At which share of S replaced by Te does the lattice parameter b of WMoS4 (single layer) come to 5.7526 Å, within 0.0300 Å? This is determined here by calculations with PBE, carried out in GPAW. Only the settings 0, 25, 50, 75 and 100 % were available for the runs.

The first run, at 75 %, gives 5.9646 Å. This is too high, and a single run does not show which direction to go, so a second run is made at 50 %. It gives 5.7481 Å. This meets the target of 5.7526 Å within the tolerance, so the search stops after two runs. Interpolation between the calculated runs gives about 50.5 % as the setting for exactly 5.7526 Å.